For AlIn3O6 (R3), the biaxial strain in the (0001) plane is sought at which the volume per atom equals 12.18 Å³ to within 0.02 Å³. The runs were made in SevenNet 0.13.0 with SevenNet-l3i5. The choice of setting is confined to -1.6, -0.8, 0, +0.8 and +1.6 %, as runs cannot be performed anywhere else.

A first run was made at 0 %, giving 11.95 Å³.

Because stretching a crystal usually gives it more volume, a value that is too low indicates on which side the next setting should lie. The run is therefore made with +0.8 %. It gives 12.07 Å³.

The linear estimate based on the last two runs is about +1.53 %. Since +1.6 % is the nearest available setting, it was chosen, giving 12.18 Å³.

As the target is reached within the tolerance, the search is stopped. Three runs were made in all.

All completed runs are given in the following table, listed in the order in which they were made.

| strain (%) | volume per atom (Å³) |
|---|---|
| 0 | 11.95 |
| 0.8 | 12.07 |
| 1.6 | 12.18 |